To find the biaxial strain in the (0001) plane at which ZrTaSi2 (R-3m) had an in-plane stress of -1.805 GPa, within 0.300 GPa, a series of MACE-MPA-0 calculations was run in MACE 0.3.16. Runs could be performed only at -2, -1, +1 and +2 %.

A first run was made at +1 % and gave 1.512 GPa.

The value so far was too high. Since more stretching needs more tensile stress, the next run used -1 %, which gave -1.707 GPa.

This met the target within the tolerance, which concluded the search.